Let's search 13 crystals of space group P3m1 that contain nitrogen for one whose Young's modulus comes to 216.48 GPa, within 10.00 GPa, calculating one candidate at a time with PET-OMat-S in UPET.

Earlier calculations have the formation energy for all the candidates, listed below.

```json
[
  {"candidate": "HfTi2CN2", "formation energy (eV/atom)": -1.4995},
  {"candidate": "GaB3P2N2", "formation energy (eV/atom)": -0.2908},
  {"candidate": "TiNbRuN3", "formation energy (eV/atom)": -0.7113},
  {"candidate": "NbVN2", "formation energy (eV/atom)": -0.8097},
  {"candidate": "HfNb2CN2", "formation energy (eV/atom)": -1.0493},
  {"candidate": "Y3Sc2InN6", "formation energy (eV/atom)": -1.4722},
  {"candidate": "HfMoN2", "formation energy (eV/atom)": -0.8945},
  {"candidate": "InTlSbN", "formation energy (eV/atom)": 0.2390},
  {"candidate": "V4WCN4", "formation energy (eV/atom)": -0.8879},
  {"candidate": "Hf3W3CN5", "formation energy (eV/atom)": -0.7965},
  {"candidate": "ZrTi3Nb2N6", "formation energy (eV/atom)": -1.4822},
  {"candidate": "Sc2AlInN4", "formation energy (eV/atom)": -1.1392},
  {"candidate": "Ga2InN3", "formation energy (eV/atom)": -0.2662}
]
```

Here is what guides the choice: among crystals of space group P3m1 that contain nitrogen, a higher formation energy mostly goes with a lower Young's modulus, going by earlier results.

1. Starting with HfNb2CN2, we get a Young's modulus of 338.00 GPa.
2. The result exceeds the target, and the search turns to a higher formation energy. The choice is TiNbRuN3, at -0.7113 eV/atom, which yields 228.49 GPa.
3. That is too high, so a crystal with a higher formation energy comes next: GaB3P2N2, with a formation energy of -0.2908 eV/atom. It gives 294.05 GPa.
4. Here the rule of thumb fails, since GaB3P2N2 ends up further from the target, so something besides the formation energy plays a part. Since the value is too high, a candidate with a higher formation energy follows, namely InTlSbN with 0.2390 eV/atom. The calculation gives 16.20 GPa.
5. From a straight line through the last two results, we'd want a formation energy around -0.1429 eV/atom. That points to Ga2InN3 (-0.2662 eV/atom), with a result of 209.56 GPa.

Finally, Ga2InN3 comes out at 209.56 GPa, close enough to 216.48 GPa, and we stop after five runs.